# Al3As2P (I-4m2): adjusting the strain along [100] under uniaxial stress to reach a given maximum zone-centre phonon frequency without LO shift

The task is to find the strain along [100] under uniaxial stress at which Al3As2P (I-4m2) has a maximum zone-centre phonon frequency without LO shift of 421.4 cm⁻¹, to within 0.4 cm⁻¹, using calculations with PBE in VASP. For this task, the runs have been set up at -2.25, -1.5, -0.75 and 0 % and at no other settings.

Our first run is at 0 %, and it comes out at 416.1 cm⁻¹. Run one took an extreme setting and fell short. Settings on one side are all that is left. Trying -1.5 % gives 421.4 cm⁻¹. That is close enough to the target of 421.4 cm⁻¹, and the search stops after two runs.